Problem: which of the 11 crystals of three elements has a mean nearest-neighbour distance of 2.02 Å, to within 0.04 Å? The mean nearest-neighbour distance is calculated with PBE+D3(BJ) in VASP, one candidate at a time.

The table gives the known mean atomic mass of each candidate.

```
candidate         mean atomic mass (u)
BiSb5Te9 (Cm)                      131
Hf3TiTe8 (P2/m)                    134
GaAlAs2 (R3m)                       62
InSeBr (Pnma)                       91
Mo2TeSe3 (P-3m1)                    93
Ga4PN3 (P-6m2)                      44
GdYBr6 (C2)                         91
Al2AsP (R3m)                        40
BeBrF (Ima2)                        36
AlBP2 (P-4m2)                       25
Al3BN4 (Cmc2_1)                     18
```

Earlier results suggest that, for crystals of three elements, a higher mean atomic mass usually comes with a larger mean nearest-neighbour distance, so we choose accordingly.

We begin with Mo2TeSe3, which gives 2.56 Å. The value is too high. Moving to a lower mean atomic mass, Ga4PN3 (44 u) gives 2.00 Å. The result agrees with the target of 2.02 Å within the tolerance, so this is the crystal sought.